# The pressure at which SrNi2Ge2 (I4/mmm) reaches a target volume per atom

Runs with AM05 in SIESTA are used to find the pressure at which SrNi2Ge2 (I4/mmm) has a volume per atom of 16.4 Å³, to within 0.1 Å³. Calculations are available only at the following settings: 0, 3, 6 and 9 GPa.

A first calculation at 0 GPa gives 17.4 Å³.
As the result to date is too high, and because pressure lowers the volume per atom, the search moves to 6 GPa. This gives 16.4 Å³.
As this falls within the tolerance, the search is complete.